### Search among crystals of space group I-4m2 for a target shear modulus

Which of 13 crystals of space group I-4m2 has a shear modulus of 45.9 GPa within 2.0 GPa? Candidates are calculated one after the other with MACE-MPA-0 in MACE. Values of mean nearest-neighbour distance for each candidate, from earlier calculations, are listed below.

| candidate | mean nearest-neighbour distance (Å) |
|---|---|
| Ta2Mo2CN | 2.07 |
| AlIn2As3 | 2.59 |
| Cd5Te4Se | 2.83 |
| LuTaO4 | 2.02 |
| NbAl2Ni | 2.67 |
| TaAl2Co | 2.72 |
| MnFeB2 | 1.94 |
| AlIn2N3 | 2.05 |
| AlIn2P3 | 2.49 |
| NaLu2AgO4 | 2.25 |
| Mg3Te2Se | 2.71 |
| ErCoAgB2 | 2.17 |
| TaAl2Ni | 2.68 |

Among crystals of space group I-4m2, a larger mean nearest-neighbour distance has mostly been found together with a lower shear modulus in earlier results. This trend is used to select candidates. The first candidate is MnFeB2. Its shear modulus comes out as 203.9 GPa. The result exceeds the target. The next candidate has a larger mean nearest-neighbour distance: TaAl2Co (2.72 Å), which gives 45.9 GPa. This crystal is the one sought, and the search ends.